Adjusting share of S replaced by Se to reach a target effective electron mass in Li2MgSnS4 (Pc)

At which share of S replaced by Se does the effective electron mass of Li2MgSnS4 (Pc) come to 0.31 mₑ, to within 0.01 mₑ? This question is addressed through PBEsol calculations carried out in GPAW 26.7.0. It should be noted that results can be obtained only at 12.5, 50, 75 and 100 %.

The initial run was made at 12.5 % and produced 0.39 mₑ. The first run used the setting at one end of the range, and its value came out too high. That leaves only the settings on one side, so 50 % is tried next. It gives 0.33 mₑ.

As the last step did not go far enough, though in the right direction, the next setting was 75 %. It produced 0.31 mₑ. The search is therefore complete, having required three runs in total.